## Finding the thickness of a film with (110) faces at which WSi2 (I4/mmm) reached a chosen work function

In this example we wanted to know at which thickness of a film with (110) faces the work function of WSi2 (I4/mmm) reached 4.510 eV, within 0.005 eV. We answered this with PBE calculations in CP2K 2026.2. All structures had been relaxed with PBEsol before we ran the calculations described here. We restricted ourselves to 6.8, 11.3, 15.9 and 20.4 Å, because no calculations could be carried out at any other setting.

We started at 15.9 Å and got 4.432 eV. We were below the target and did not yet know the direction, so we tested 20.4 Å. The result was 4.415 eV. Because the last step went the wrong way, we turned around and tried 6.8 Å. The result was 4.508 eV. That result fell within the tolerance of the target, and we ended the search after three runs.